To settle which share of Se replaced by S yields a density of 5.107 g/cm³ for Ga2TeSe (P-6m2), within 0.020 g/cm³, a series of PET-OMat-S+D3(BJ) calculations was run in UPET 0.3.1. Runs are available at 0, 25, 50, 75 and 100 % and at no other settings.

The search begins at 25 %, where the result is 5.179 g/cm³. The result lies above the target. To find out which way to go, a second run is made at 75 %, and it gives 4.954 g/cm³. A linear estimate from the last two runs points to roughly 41 %, so the next run uses the nearest available setting, 50 %, and yields 5.065 g/cm³. The search closes without a match. The target of 5.107 g/cm³ lies between the results for 25 % and 50 %, two adjacent settings, but both miss by more than the tolerance allows. Of the pair, 50 % comes nearest with 5.065 g/cm³. Interpolating linearly between them puts the target at about 41 %.

The following table brings all of the runs together, keeping the order in which they were done.

| share replaced (%) | density (g/cm³) |
|---|---|
| 25 | 5.179 |
| 75 | 4.954 |
| 50 | 5.065 |